We search for the biaxial strain in the (001) plane at which the volume per atom of ZnSn3O4 (Pmm2) reaches 16.75 Å³ within 0.03 Å³, using PBE+D3(BJ) calculations in GPAW. The available settings are limited to -2.25, -1.5, -0.75 and 0 %.

The search begins at 0 %, which gives 17.20 Å³. We know that stretching a crystal usually gives it more volume. As the present value is too high, the search continues with −1.5 % and obtains 16.77 Å³. The result meets the target of 16.75 Å³ within the tolerance, so the search stops after two runs.